Control of mean nearest-neighbour distance in ZnGa4CdO8 (F-43m) by biaxial strain in the (110) plane

Calculations with SevenNet-l3i5 in SevenNet are used to find the biaxial strain in the (110) plane that brings the mean nearest-neighbour distance of ZnGa4CdO8 (F-43m) to 2.000 Å within 0.002 Å. Calculations are available only at the following settings: -3.6, -2.4, -1.2 and 0 %.

At 0 %, the initial run gives 2.031 Å. With the result too high, the next setting is chosen on the side indicated by physics: stretching a crystal usually moves its atoms apart. The run at -1.2 % returns 2.016 Å. From a straight line through the previous two points, the target should be reached at roughly -2.5 %. The next run, at -2.4 %, gives 2.001 Å. This satisfies the tolerance, and the search is concluded.